Among 12 crystals that contain niobium, we search for one with a density of states near the Fermi level of 1.487 states/eV per atom within 0.050 states/eV per atom. Candidates are computed one by one using PBE in GPAW 26.7.0.

The table below lists the mean nearest-neighbour distance of each candidate, known from earlier calculations.

```
candidate   structure  mean nearest-neighbour distance (Å)
Nb6GaPb          Pm-3                                2.638
Nb2WMo           Cmm2                                2.748
NbSi2Ge2C        P3m1                                2.214
NbRu6Mo        P4/mmm                                2.711
Ta3Nb3Ga4        Amm2                                2.593
NbW3       Cu3Au type                                2.883
ZrNbSiC           R3m                                2.359
Ti3NbSi4         Pmmm                                2.603
Nb2CN          P4/mmm                                2.220
TiNbCN          P-6m2                                2.088
Sr2TiNbO6      P4/mmm                                2.149
Nb2BiPS4        P-3m1                                2.509
```

Among crystals that contain niobium, a larger mean nearest-neighbour distance has mostly gone with a higher density of states near the Fermi level in earlier results. The choice of candidates follows this trend. We begin with Nb2CN, obtaining 0.429 states/eV per atom. A larger mean nearest-neighbour distance is needed, and Nb2WMo (2.748 Å) is calculated next, returning 0.661 states/eV per atom. Since the value is too low, NbW3 is tried next, having a larger mean nearest-neighbour distance of 2.883 Å. It yields 1.476 states/eV per atom. This crystal is the one sought, and the search ends after three runs.